At which pressure does the lattice parameter c of GaSbTeS2 (Imm2) reach 8.99 Å, within 0.05 Å? Calculations with r2SCAN in GPAW answer this. The choice is limited to 0, 1, 2, 3 and 4 GPa, since these are the only settings at which runs can be made.

The first run, at 0 GPa, gives 9.55 Å. Here the value is too high, and pressure usually shortens the lattice parameters. This points to 2 GPa as the next setting, which yields 9.01 Å. This meets the target of 8.99 Å within the tolerance, and no further runs are needed.